You vary the share of Nb replaced by Hf for NbMoN2 (P-6m2) until its lattice parameter a comes to 2.9188 Å within 0.0020 Å. The calculations run in the unnamed code with PBEsol. Only the settings 0, 33.3, 66.7 and 100 % are available for runs.

The first run, at 100 %, gives 2.9287 Å.

The first value is too high, and the setting behind it already lies at the edge of the range. The remaining candidates all lie on one side, and 33.3 % comes next. It yields 2.9080 Å.

Drawing a straight line through the last two results puts the target near 68 %. The run at 66.7 %, the nearest setting, gives 2.9201 Å.

With this result the search is complete.